To find the biaxial strain in the (0001) plane at which the mean nearest-neighbour distance of AlGa5P6 (P3m1) comes to 2.382 Å, give or take 0.001 Å, I did a series of PBE runs in ABINIT. The only settings available for runs are -1, -0.5, 0, +0.5 and +1 %.

First run: −0.5 %, result 2.375 Å. The result so far is too low. Since stretching a crystal usually moves its atoms apart, I moved to +0.5 %, which gives 2.391 Å. By a straight line through the two latest results the target lies at about −0.06 %. At 0 %, the closest available, I get 2.383 Å. This lies within the tolerance, which ends the search after three runs.